**Screening crystals of space group P-4m2 that contain carbon for a target maximum zone-centre phonon frequency without LO shift**

Which of 10 crystals of space group P-4m2 that contain carbon has a maximum zone-centre phonon frequency without LO shift of 544.2 cm⁻¹, within 7.0 cm⁻¹? The maximum zone-centre phonon frequency without LO shift is calculated for one candidate at a time, with PET-OMat-S in UPET.

Earlier calculations give the mean nearest-neighbour distance of each candidate. The table lists these values.

| candidate | mean nearest-neighbour distance (Å) |
|---|---|
| HfSiC2 | 2.00 |
| Ca3Hf3Al2C2 | 2.49 |
| GeSnPbC | 2.44 |
| HfTaC2 | 2.11 |
| Sr3Zr3In2C2 | 2.60 |
| TaSiC2 | 1.97 |
| GeSn4C3 | 2.28 |
| Hf3Al2Pb3C2 | 2.49 |
| Si14GeC | 2.23 |
| Sc2Fe3Ru3C2 | 2.13 |

Among crystals of space group P-4m2 that contain carbon, a larger mean nearest-neighbour distance mostly goes with a lower maximum zone-centre phonon frequency without LO shift. This follows from earlier results and guides the search.

We start with GeSnPbC, which gives 447.9 cm⁻¹. The result is below the target. The next choice is Si14GeC, with a smaller mean nearest-neighbour distance of 2.23 Å. It gives 611.6 cm⁻¹. A straight line through the last two results puts the target at a mean nearest-neighbour distance of about 2.32 Å. Of the candidates left, GeSn4C3 comes nearest, with 2.28 Å. It gives 542.5 cm⁻¹. This crystal is the one we looked for. The search ends here.